**Finding the pressure at which In2Cu2TeS3 (C2) has the wanted change in volume per atom**

At which pressure does In2Cu2TeS3 (C2) reach a change in volume per atom of -3.53 %, within 0.20 %? We settle this with r2SCAN calculations done in VASP. The available settings are 1, 2, 3 and 4 GPa, and any answer must come from this list.

At 2 GPa, the starting point, the result is -2.80 %. That is too high, and one run does not tell us which way to go, so we made a second run at 1 GPa. It gives -1.45 %.

Taking a straight line through the last two runs, we expect the target near 2.5 GPa. The run at 3 GPa, the nearest setting available, gives -4.05 %. The target of -3.53 % lies between the results for 2 GPa and 3 GPa, which are neighbouring settings, but neither result falls within the tolerance. The closest is 3 GPa, at -4.05 %. A straight line between the two results reaches the target at about 2.6 GPa.